The question: which of 14 crystals of four elements has a formation energy of −1.4814 eV/atom, within 0.0300 eV/atom? The formation energy is calculated with PBE+D3(BJ) in GPAW, for one candidate at a time. We start from known values. Earlier calculations give the mean nearest-neighbour distance listed here for each candidate.

| candidate | mean nearest-neighbour distance (Å) |
|---|---|
| CuAu2Br2Cl (P3m1) | 2.6941 |
| PtSn2SeS5 (P3m1) | 2.5355 |
| W2MoSe3S3 (Cm) | 2.4468 |
| TaWMo2Se8 (P-6m2) | 2.5451 |
| NbBi2SbCl2 (P3m1) | 2.8662 |
| WMo2Se3S3 (Cm) | 2.4412 |
| AlGa2InTe4 (P3m1) | 2.6351 |
| Mo4Te4Se3S (P3m1) | 2.5871 |
| W2Sn2Se7S (Pm) | 2.5423 |
| ReWMoS6 (Cm) | 2.3962 |
| RbKSn2O3 (R-3m) | 2.3331 |
| InBiTeSe2 (R3m) | 2.8780 |
| GaIn3Se2S2 (P3m1) | 2.5529 |
| NbMo3SeS7 (P3m1) | 2.4263 |

Earlier work on crystals of four elements helps here. In those crystals, the formation energy mostly rises as the mean nearest-neighbour distance rises. So we pick candidates accordingly.

First up is AlGa2InTe4, with a result of −0.2864 eV/atom. Too high. The next candidate should have a smaller mean nearest-neighbour distance. We take RbKSn2O3 (2.3331 Å), which gives −1.5016 eV/atom. The search ends here. This crystal is the one.